**Picking one of the crystals of space group P4mm that contain oxygen by its maximum zone-centre phonon frequency without LO shift**

We look for a maximum zone-centre phonon frequency without LO shift of 403.4 cm⁻¹, within 20.0 cm⁻¹, among 12 crystals of space group P4mm that contain oxygen. The maximum zone-centre phonon frequency without LO shift is calculated with MACE-MPA-0 in MACE 0.3.16, one candidate at a time.

We already know the mean nearest-neighbour distance of each candidate from earlier calculations:

```
candidate  mean nearest-neighbour distance (Å)
TiNbPb2O6                                 2.05
AlCuO2                                    1.92
Th2SbIO2                                  2.70
Th2AsIO2                                  2.63
Ca2ZrHfO6                                 2.10
Th2BiIO2                                  2.71
Th2PIO2                                   2.63
Mg2ZnCoO4                                 2.14
Mg2ZnGeO4                                 2.12
Ti2Ge2TeO                                 2.53
K2TaVO6                                   2.04
CrBiO3                                    2.06
```

To choose, we use what earlier results show for crystals of space group P4mm that contain oxygen. Those with a larger mean nearest-neighbour distance mostly have a lower maximum zone-centre phonon frequency without LO shift. First up is TiNbPb2O6, with a maximum zone-centre phonon frequency without LO shift of 601.8 cm⁻¹. Too high. The next candidate should have a larger mean nearest-neighbour distance. We choose Ti2Ge2TeO, whose mean nearest-neighbour distance is 2.53 Å, and get 395.0 cm⁻¹. The search is over after two runs: this crystal is the one we were looking for.